Task for Hf3Si3N8 (R3): tune the share of Hf replaced by Zr until the lattice parameter a hits 9.182 Å, within 0.002 Å. All runs use PBEsol in the unnamed plane-wave code. The only settings we can calculate are 0, 33.3, 66.7 and 100 %.

We begin with 0 %, which yields 9.150 Å. At the extreme setting tried first, the value is too low, so only one direction is open. The next run takes 33.3 % and returns 9.157 Å. We continue in the same direction, to 66.7 %, since the last step falls short. Result: 9.165 Å. The value moves toward the target but does not reach it, so we go further to 100 %: 9.183 Å. That is within the tolerance. The search takes four runs in total. We interpolate between runs and find that exactly 9.182 Å corresponds to about 98.2 %.